Target: an elastic constant C11 of 464.2 GPa ± 6.0 GPa for SiO2 (rutile). Setting varied: biaxial strain in the (001) plane. Method: PBEsol in Quantum ESPRESSO 7.5. Runs are available only at -3, -2, -1 and 0 %.

At 0 %, the starting point, the result is 426.7 GPa. The starting run, at the edge of the range, returned a value below the target. This leaves settings on a single side. The run with -1 % follows and yields 465.9 GPa.

This is within the tolerance, and the search ends. Interpolation gives about -0.96 % as the setting for exactly 464.2 GPa.